### A screen of crystals of four elements for a given volume per atom

We look for a volume per atom of 28.33 Å³, within 0.60 Å³, among 10 crystals of four elements. Each candidate is calculated separately. The method is revPBE, the program SIESTA.

The known values of the mean atomic mass are these:

```
candidate           mean atomic mass (u)
KLaHf2O6 (Amm2)                     63.1
Sc4AlGaN6 (Cm)                      30.0
ScAlCu2O4 (P-3m1)                   32.9
InAgPCl (P3m1)                      72.3
LaTaSi2O8 (I-4m2)                   42.0
Ba2TiNbO6 (P4/mmm)                  51.1
LuYTa2O8 (P2)                       62.8
CdHgSeS (R3m)                      106.0
TiZn2Ni2Au (P4mm)                   82.2
Ni3Cu2AgSn2 (Pmm2)                  81.1
```

Earlier results for crystals of four elements show a pattern. Those with a higher mean atomic mass mostly have a larger volume per atom. We use this to choose the next candidate. Our first choice is TiZn2Ni2Au. The calculated volume per atom is 14.13 Å³. The value is below the target. Next comes CdHgSeS, whose mean atomic mass is higher at 106.0 u. The result is 28.43 Å³. So this is the crystal we were looking for.